### Which crystal fits? A target elastic constant C12 among crystals of space group P-3m1 that contain aluminium

The task is to find a crystal among 11 crystals of space group P-3m1 that contain aluminium whose elastic constant C12 is 75.71 GPa. A deviation of 3.00 GPa is allowed. We calculate one candidate after another with PBEsol in VASP 6.6.1. The table below lists the formation energy of each candidate from earlier calculations.

| candidate | formation energy (eV/atom) |
|---|---|
| LaScAl2O6 | -3.2003 |
| AlIn2SbP2 | -0.1035 |
| TiAl2Ru3 | -0.7202 |
| Nb4Al2CN | -0.7157 |
| LaYAl2O6 | -3.2531 |
| CaAl2C2 | -0.2559 |
| TiAl | -0.1543 |
| YbYAl2O6 | -3.4033 |
| Al2Cu | -0.1007 |
| Ti2NbAl3 | -0.2752 |
| YAl2InO6 | -2.8571 |

Earlier data on crystals of space group P-3m1 that contain aluminium help here. In these, the elastic constant C12 is mostly lower where the formation energy is higher. This tells us which candidate to try.

First comes YAl2InO6. The calculated elastic constant C12 is 135.30 GPa. The last result is too high. We therefore try Ti2NbAl3, whose formation energy of -0.2752 eV/atom is higher. This gives 121.00 GPa. This is too high. So we pick a crystal with a higher formation energy: Al2Cu, with -0.1007 eV/atom. It gives 56.17 GPa. We are below the target. Next is TiAl, with a lower formation energy of -0.1543 eV/atom. Its result is 75.59 GPa. The tolerance is met. We have found the crystal we were looking for.